The task is to find, among 12 crystals of two elements, a crystal whose Sommerfeld coefficient is 7.9 mJ/(K²·mol of atoms), allowing a deviation of 0.8 mJ/(K²·mol of atoms). We calculate the candidates one after another with PBEsol+DMFT in w2dynamics 1.1.5 on the bands of Quantum ESPRESSO 7.5. Before these calculations were made, the structures were relaxed with PBEsol. DMFT describes the paramagnet at 600 K.

We start from earlier calculations, which provide the quasiparticle mass enhancement of each candidate. The following table summarizes them.

| candidate | structure | mass enhancement |
|---|---|---|
| CoNi | WC type | 2.333 |
| MnAl | CsCl type | 4.317 |
| VAl3 | I4/mmm | 1.254 |
| GaFe3 | P6_3/mmc | 3.796 |
| FeN | I4/mmm | 4.058 |
| Hf8Cr | I4/mmm | 1.157 |
| CoPb | P6/mmm | 1.540 |
| CoNi | R-3m | 2.249 |
| VPd3 | I4/mmm | 1.714 |
| AgPd3 | Cmmm | 1.185 |
| ZrTi | P-6m2 | 1.117 |
| Mn5B2 | C2/c | 1.832 |

Among crystals of two elements, a larger quasiparticle mass enhancement has mostly gone together with a larger Sommerfeld coefficient in earlier results. This helps us decide which candidate to try next.

1. We begin with CoNi (R-3m). Its Sommerfeld coefficient comes out as 15.7 mJ/(K²·mol of atoms).
2. The result exceeds the target. Following the rule of thumb, we move to a smaller quasiparticle mass enhancement and calculate CoPb, whose quasiparticle mass enhancement is 1.540. The result is 1.9 mJ/(K²·mol of atoms).
3. If we draw a straight line through the last two results, we expect the target near a quasiparticle mass enhancement of 1.848. The closest remaining crystal is Mn5B2 (1.832), which yields 5.5 mJ/(K²·mol of atoms).

In summary, the search closes without a result. The results so far and the guiding rule point to a quasiparticle mass enhancement between 1.832 and 2.249, but no untried candidate lies in that range. Across three runs, the closest value was 5.5 mJ/(K²·mol of atoms), obtained for Mn5B2.